The candidates are 12 crystals that contain sulfur, and the target is a density of 3.738 g/cm³, within 0.200 g/cm³. Calculations with r2SCAN+rVV10 in the unnamed code treat them one at a time. Each candidate comes with a known mean atomic mass, listed here.

```json
[
  {"candidate": "PtS2", "structure": "R3m", "mean atomic mass (u)": 86.40},
  {"candidate": "CdS", "structure": "zinc blende", "mean atomic mass (u)": 72.23},
  {"candidate": "MoS2", "structure": "2H-MoS2 type", "mean atomic mass (u)": 53.36},
  {"candidate": "Mg2CdS3", "structure": "Immm", "mean atomic mass (u)": 42.87},
  {"candidate": "Ca2PdS3", "structure": "R-3m", "mean atomic mass (u)": 47.13},
  {"candidate": "TiS2", "structure": "CdI2 type", "mean atomic mass (u)": 37.33},
  {"candidate": "Zr2Se3S", "structure": "Pm", "mean atomic mass (u)": 75.24},
  {"candidate": "CdS", "structure": "rock salt", "mean atomic mass (u)": 72.23},
  {"candidate": "Sr2SO", "structure": "P4/mmm", "mean atomic mass (u)": 55.82},
  {"candidate": "WS2", "structure": "P6_3/mmc", "mean atomic mass (u)": 82.65},
  {"candidate": "KScS2", "structure": "P4/mmm", "mean atomic mass (u)": 37.04},
  {"candidate": "LaTlS2", "structure": "P4/mmm", "mean atomic mass (u)": 101.85}
]
```

Earlier results for crystals that contain sulfur show that those with a higher mean atomic mass mostly have a higher density, and this guides the choice of candidates.

For WS2, the first candidate, the result is 7.571 g/cm³. Since the result exceeds the target, the next choice is KScS2, whose mean atomic mass of 37.04 u is lower. It yields 2.798 g/cm³. A linear estimate from the last two results places the target near a mean atomic mass of 46.02 u. The closest remaining candidate is Ca2PdS3 (47.13 u), which yields 3.637 g/cm³. This crystal is the one sought, which ends the search after three runs.